### Adjusting share of Ta replaced by Nb to reach a chosen lattice parameter c in TaGe2 (P6_222)

The question is at which share of Ta replaced by Nb the lattice parameter c of TaGe2 (P6_222) comes to 6.8237 Å, within 0.0010 Å. The runs use PBE in the unnamed plane-wave code. Calculations can be done at 0, 33.3, 66.7 and 100 % and at no other setting.

At 0 %, the first run gives 6.8079 Å. Run 1 was at an end of the available range. The value was too low. The search continues on the one remaining side. Setting 33.3 % gives 6.8163 Å.

Drawing a straight line through the last two results points to about 63 %. The next run is at 66.7 %, the nearest possible. It gives 6.8244 Å. At 66.7 %, the result is 6.8244 Å. The target is met after three runs.